Finding a crystal with a chosen band gap among films with (11-20) faces that contain selenium

Among 15 films with (11-20) faces that contain selenium, we search for one with a band gap of 0.7 eV within 0.1 eV, calculating each candidate separately with PBE in GPAW. Earlier calculations give the following values of mean nearest-neighbour distance for the candidates.

| candidate | crystal structure | film | mean nearest-neighbour distance (Å) |
|---|---|---|---|
| Li5Ga5Te8Se2(11-20) | – | 11 Å, Se at the surface | 2.534 |
| Cd3SeS2(11-20) | P3m1 | 6.4 Å | 2.526 |
| ZnCdTeSe(11-20) | R3m | 4.4 Å | 2.509 |
| MgCdSeS(11-20) | R3m | 6.3 Å | 2.468 |
| ZnHgTeSe(11-20) | R3m | 4.4 Å | 2.533 |
| Pb2SeS(11-20) | R-3m | 6.4 Å | 2.918 |
| TaPbSe2(11-20) | P-6m2 | 7.0 Å | 2.663 |
| Li4SeS(11-20) | R-3m | 8.3 Å | 2.443 |
| Ge2SnTe2Se(11-20) | P3m1 | 8.4 Å | 2.741 |
| Mg2GeSe3(11-20) | P-3m1 | 5.9 Å | 2.694 |
| ZnCdSe2(11-20) | R3m | 8.4 Å | 2.489 |
| PtTeSe(11-20) | P-3m1 | 3.9 Å | 2.489 |
| CdHgSeS(11-20) | – | 9 Å, S at the surface | 2.540 |
| Cd2HgSeS2(11-20) | P3m1 | 6.4 Å | 2.534 |
| Sn2SeS(11-20) | R-3m | 4.2 Å | 2.681 |

Among films with (11-20) faces that contain selenium, a larger mean nearest-neighbour distance has mostly come with a smaller band gap in earlier results. The search used this to decide which candidate to try.

Starting with ZnHgTeSe(11-20), the calculated band gap is 1.8 eV.

This is too high, so a crystal with a larger mean nearest-neighbour distance is next: Sn2SeS(11-20), whose mean nearest-neighbour distance is 2.681 Å. It gives 1.3 eV.

Since the value is too high, the next candidate is Ge2SnTe2Se(11-20), with a larger mean nearest-neighbour distance of 2.741 Å. Its result is 0.7 eV.

This is within the tolerance, and the search ended after three runs with this crystal.